Searching crystals that contain aluminium for a target minimum direct gap

Using GPAW at the r2SCAN level, I search 11 crystals that contain aluminium for a minimum direct gap of 2.376 eV, with a tolerance of 0.090 eV, calculating one candidate at a time.

I start from the formation energy values of the candidates, known from earlier calculations and collected in the following table.

```
candidate	structure	formation energy (eV/atom)
ScAlCu2O4	C2/m	-2.37
Zn4AlInO7	P6_3/mmc	-1.98
AlInAsP	Cm	-0.52
AlBSbP	P3m1	-0.16
LuYAl2O6	P2_1/c	-3.35
Sc3Al2InN6	C2	-1.44
LiAlO2	R3m	-2.82
AlCuSeS	P-4	-0.86
Al4As2PN	Cm	-0.64
AlB3PN3	Cm	-0.71
Al2InAsP2	Cm	-0.60
```

Among crystals that contain aluminium, a higher formation energy has mostly gone with a smaller minimum direct gap in earlier results, and I rely on this to choose among the candidates.

For the first candidate, AlInAsP, the calculation gives 1.559 eV.

With the result below the target, I move to Sc3Al2InN6, whose formation energy of -1.44 eV/atom is lower. The calculation gives 2.167 eV.

A linear estimate from the last two points gives a formation energy of about -1.76 eV/atom. I therefore calculate Zn4AlInO7, with -1.98 eV/atom the closest remaining, and get 1.783 eV.

The value for Zn4AlInO7 runs against the expected trend, so I cannot rely on the formation energy alone. With the result below the target, I move to ScAlCu2O4, whose formation energy of -2.37 eV/atom is lower. The calculation gives 2.337 eV.

The value agrees with 2.376 eV within the tolerance, so this crystal is the answer to the search.